Matching a wanted mean nearest-neighbour distance across crystals that contain platinum

Among 10 crystals that contain platinum, one with a mean nearest-neighbour distance of 2.6655 Å within 0.0100 Å is sought. LAK calculations in VASP, one candidate at a time.

The candidates with their known mean atomic mass:

| candidate | structure | mean atomic mass (u) |
|---|---|---|
| Ga2Pt | antifluorite | 111.5 |
| CoPtSiGe | P4mm | 88.7 |
| TiCoPt2Si4 | Pm | 76.2 |
| Pt2Si | P6_3/mmc | 139.4 |
| PtRu3 | Cu3Au type | 124.6 |
| HfPt2 | I4/mmm | 189.6 |
| Fe3Pd2Pt | P4/mmm | 95.9 |
| PtSb | P6_3/mmc | 158.4 |
| Al3Pt | P2/m | 69.0 |
| PtS | rock salt | 113.6 |

Earlier results for crystals that contain platinum show that a higher mean atomic mass mostly goes with a larger mean nearest-neighbour distance. This guides the choice of candidates.

First candidate: Pt2Si, 2.5069 Å. Below the target, so a higher mean atomic mass is tried next. HfPt2, at 189.6 u, gives 2.8030 Å. By a straight line through the last two results, the target lies near a mean atomic mass of 166.3 u. PtSb, at 158.4 u, comes nearest and gives 2.6658 Å. Match found after three runs: this crystal meets 2.6655 Å within tolerance.